# The density of states near the Fermi level of crystals that contain magnesium and a search for a set value

Among 11 crystals that contain magnesium, we search for a density of states near the Fermi level of 0.37 states/eV per atom, with a tolerance of 0.01 states/eV per atom. The density of states near the Fermi level is calculated for one candidate after another, with AM05 in VASP. The relaxation of the structures was done beforehand, with PBEsol.

Below is the known mean atomic mass for each candidate.

| candidate | structure | mean atomic mass (u) |
|---|---|---|
| Mg2MnZnO4 | P4mm | 29 |
| MgGeAsP | R3m | 51 |
| NaMgGa2Ge2 | P3m1 | 55 |
| Mg2CuAuSi2 | F222 | 61 |
| LiMgGa2Ge2 | P3m1 | 53 |
| Mg2CdSnSe4 | P4/mmm | 74 |
| MgGa2AgGe2 | P3m1 | 69 |
| MgCuAg | Imma | 65 |
| Mg2CdSnS4 | P4/mmm | 51 |
| MgZnGa2Ge2 | P3m1 | 62 |
| Mg2CdSnO4 | P4/mmm | 43 |

I used a trend from earlier results for crystals that contain magnesium. In these, a higher mean atomic mass mostly comes with a higher density of states near the Fermi level.

We start with LiMgGa2Ge2. The result is 0.29 states/eV per atom.

The result is below the target. The next candidate should have a higher mean atomic mass. We choose Mg2CuAuSi2, at 61 u. It gives 0.37 states/eV per atom.

This is within the tolerance of the target. So this is the crystal we were looking for.